Looking among films that contain sulfur for one with the wanted electron affinity

The task is to pick out, from 12 films that contain sulfur, a crystal whose electron affinity is 2.559 eV within 0.100 eV. Each candidate is calculated in turn with LDA, using GPAW. Earlier calculations give the mean nearest-neighbour distance for every candidate, as follows:

```
candidate        crystal structure                   film  mean nearest-neighbour distance (Å)
CdS(001)                 rock salt                 10.8 Å                               2.6171
FeS2(001)                        –  8 Å, S at the surface                               2.1342
SrS(001)                 rock salt                 17.7 Å                               2.9350
BaSnS2(010)                 P2_1/c                 11.9 Å                               2.6614
Ga2S3(010)                      Cc                 12.6 Å                               2.2463
BaS(110)                 rock salt                  4.4 Å                               2.9051
MgSnSeS(11-20)                 R3m                  3.9 Å                               2.4801
BeGaAgS3(100)                  P-1                 14.6 Å                               2.1678
Pb3TeSeS(11-20)               P3m1                  4.3 Å                               2.7574
Ge5Te4S(010)                    Cm                  8.1 Å                               2.6537
Bi3SbTe4S2(010)                 Cm                  8.4 Å                               2.7071
Hg2TeS(11-20)                  R3m                  8.7 Å                               2.5400
```

Among films that contain sulfur, a larger mean nearest-neighbour distance has mostly gone with a smaller electron affinity in earlier results. That helped decide which candidate to try. The first calculation, for Hg2TeS(11-20), gave 4.666 eV. That is too high, so the next candidate has a larger mean nearest-neighbour distance: SrS(001), with 2.9350 Å. It gave 2.569 eV. Since that is close enough to 2.559 eV, this crystal is the one the search was meant to find, and the search ends after two runs.